# Locating a target volume per atom among crystals that contain praseodymium

Here the task is to find, among 9 crystals that contain praseodymium, a crystal with a volume per atom of 13.91 Å³, within 0.60 Å³. The volume per atom is calculated in VASP with PBE, candidate by candidate.

The mean atomic mass of each candidate is already known and is listed below.

| candidate | structure | mean atomic mass (u) |
|---|---|---|
| PrCr4C4 | P4_2/n | 44 |
| PrCo4B4 | P4_2/n | 47 |
| PrLuSn6 | P4/mmm | 129 |
| Ca2Pr3Al8Fe | R3m | 55 |
| Pr4GaNi2Ge4 | C2/m | 95 |
| Pr4CdNi | F-43m | 122 |
| PrSmCo17 | R3m | 68 |
| BaPr2CoS5 | I4/mcm | 71 |
| Pr2Ni17B3 | R-3m | 60 |

Earlier results for crystals that contain praseodymium show that those with a higher mean atomic mass mostly have a larger volume per atom. This relation guides the choice among the candidates.

Pr2Ni17B3 is taken first, with a result of 12.21 Å³. The value falls short of the target, so the search moves to a higher mean atomic mass, taking PrSmCo17 (68 u). Its result is 12.92 Å³. A linear estimate from the last two results places the target near a mean atomic mass of 79 u. The closest remaining candidate is BaPr2CoS5, at 71 u, which yields 23.51 Å³. Taken together, the results and the rule that guided the search place the wanted crystal at a mean atomic mass between 68 u and 71 u. None of the candidates not yet computed falls in this interval, so the search ends without a match. The closest result is that of PrSmCo17, at 12.92 Å³.